We have 12 point defects in crystals that contain tantalum and want the one with a change in volume per atom of −0.65 %, allowing 0.10 %. The change in volume per atom is calculated with PBE+D3(BJ) in VASP for one candidate at a time.

Earlier calculations give the distance to the site's neighbours of each candidate, listed in the table below.

| candidate | crystal structure | defect | mean distance to neighbours (Å) |
|---|---|---|---|
| TaMoTe2Se2 | Cm | Cl-doped, cell of 24 atoms | 2.516 |
| TaPtSeS3 | P3m1 | N-doped, cell of 24 atoms | 2.111 |
| TaSe2 | CdI2 type | 5.56% P, −3% biaxial strain in the (0001) plane | 2.460 |
| TaMo3S8 | Imm2 | 12.5% Sb | 2.836 |
| Ta2Se | P4/nmm | Nb-doped, cell of 24 atoms | 2.779 |
| TaReW2Se8 | Pmm2 | Cr-doped, cell of 24 atoms | 2.479 |
| TaWTeS3 | P3m1 | 3.7% N | 2.043 |
| TaWSe3S | Pm | 8.33% As | 2.632 |
| Ta2PdSe2S4 | Cm | 16.7% Hf | 2.635 |
| TaMoSe2S2 | P-6m2 | Nb-doped, cell of 24 atoms | 2.467 |
| TaMo3Se2S6 | Pm | 8.33% As | 2.589 |
| TaTeS | P-6m2 | 25% N | 2.091 |

To choose the next candidate, we use a trend seen in earlier results for point defects in crystals that contain tantalum: those with a larger distance to the site's neighbours mostly have a larger change in volume per atom.

The first candidate is N-doped TaPtSeS3, and its change in volume per atom comes out as −2.48 %. Too low. Next is TaSe2 with 5.56% P, whose distance to the site's neighbours is larger, at 2.460 Å. Its result is −0.63 %. That meets the target of −0.65 % within the tolerance, so this is the crystal we wanted.